## Picking from crystals that contain zinc by bulk modulus

I look for a bulk modulus of 71.00 GPa, within 1.00 GPa, among 10 crystals that contain zinc. The calculations are done with PET-MAD-S 1.6+D3(BJ) in UPET, one crystal at a time.

I start from the volume per atom of the candidates, which is known from earlier calculations:

```
candidate           volume per atom (Å³)
ZnCd4Te3Se2 (R3m)                  30.68
Zn2CdHgSe4 (R3m)                   25.45
MgZn3Si2Ge2N8 (P1)                 10.78
Zn2PBr (R3m)                       23.03
Zn2Cd3Te3S2 (R3m)                  27.92
MgZn2CdSe4 (Pm)                    24.56
ZnCu2SiSeS3 (Cm)                   18.33
ZnTe (P6_222)                      25.43
ZnS (R3m)                          19.30
MgZn4SeS4 (R3m)                    20.45
```

Within crystals that contain zinc, earlier results point to a trend: the volume per atom and the bulk modulus mostly move in opposite directions. I choose the next candidate with this in mind. I start with ZnS, whose bulk modulus comes out at 78.02 GPa. That is too high, so I turn to a crystal with a larger volume per atom: MgZn4SeS4, at 20.45 Å³. It gives 70.37 GPa. This is near enough to 71.00 GPa, and I take this crystal as the one sought.